For Al3CoAu (P3m1), the volume per atom should come to 14.57 Å³, within 0.01 Å³, and the task is to find the strain along [0001] under uniaxial stress that does this. Calculations are made with LDA in VASP 6.6.1. The setup allows runs at -2, -1, 0, +1 and +2 %, with no settings in between or beyond these.

At 0 % the result is 14.72 Å³. The value so far is too high. Since stretching a crystal usually gives it more volume, the next run moves to −1 %, which gives 14.64 Å³.

A straight line through the last two runs reaches the target at about −1.9 %. The nearest available setting is −2 %, which gives 14.57 Å³. This meets the target of 14.57 Å³ within the tolerance, which ends the search.

The table below lists all runs described above, in the order in which they were made.

\begin{tabular}{lr}
\hline
strain (\%) & volume per atom (Å³) \\
\hline
0 & 14.72 \\
-1 & 14.64 \\
-2 & 14.57 \\
\hline
\end{tabular}